Searching among crystals of three elements for a target minimum direct gap

Which of 13 crystals of three elements has a minimum direct gap of 4.7 eV, within 0.1 eV? To answer this, candidates are calculated one after another with LDA in SIESTA. Earlier calculations give the following values of mean nearest-neighbour distance for the candidates.

| candidate | mean nearest-neighbour distance (Å) |
|---|---|
| WTeS (P6_3mc) | 2.5137 |
| MgCd2F6 (P-3m1) | 2.1824 |
| Pb2SeS (R-3m) | 2.9701 |
| ZrHfS4 (P2_1/m) | 2.5259 |
| GaIn3O6 (R3) | 2.0383 |
| AlInO3 (R32) | 1.9586 |
| Al2SeS (R3m) | 2.3744 |
| Mg2SnF6 (P-62m) | 2.0375 |
| NbInO4 (P2/c) | 1.9503 |
| MgBeO2 (P3m1) | 1.7075 |
| CaZn3O4 (I-42m) | 1.9840 |
| LiInO2 (I4_1/amd) | 2.1662 |
| Y2Mg3As4 (P-43m) | 2.7053 |

The choice was guided by earlier results for crystals of three elements, among which those with a larger mean nearest-neighbour distance mostly have a smaller minimum direct gap.

We start with WTeS, which gives a minimum direct gap of 1.4 eV.

Because this is too low, we move to a smaller mean nearest-neighbour distance and calculate MgBeO2, whose mean nearest-neighbour distance is 1.7075 Å. This gives 4.7 eV.

This is within the tolerance, and the search ended after two runs with this crystal.